Finding the share of Ga replaced by B that gives Sc2AlGaN4 (P3m1) the wanted density

Using SevenNet-0 in SevenNet, we look for the share of Ga replaced by B at which the density of Sc2AlGaN4 (P3m1) equals 3.611 g/cm³ to within 0.030 g/cm³. Keep in mind that calculations are available only at 0, 33.3, 66.7 and 100 %, so the answer has to be one of these settings.

We start at 100 % and obtain 3.324 g/cm³.

A value that is too low at an extreme setting leaves only one direction open. Accordingly, 33.3 % was examined next, and it gave 3.785 g/cm³.

A straight line through the last two runs reaches the target at about 58 %. The nearest available setting is 66.7 %, which gives 3.608 g/cm³.

The result lies within the tolerance, and we are done.

The table below lists all runs described above, in the order in which they were made.

| share replaced (%) | density (g/cm³) |
|---|---|
| 100 | 3.324 |
| 33.3 | 3.785 |
| 66.7 | 3.608 |